### Strain along [11-20] under uniaxial stress as a control on the density of CoCu (WC type)

We search for the strain along [11-20] under uniaxial stress that brings the density of CoCu (WC type) to 8.701 g/cm³, with a tolerance of 0.004 g/cm³. Each run uses MEAM in LAMMPS. The calculations can be set up for the following settings and no others: -1, 0, +1 and +2 %.

At 0 %, the first calculation yields 8.757 g/cm³. So far the result is too high. We know that stretching a crystal usually lowers its density. This points to +2 % as the next setting, which gives 8.703 g/cm³. This meets the target of 8.701 g/cm³ within the tolerance, and the search stops.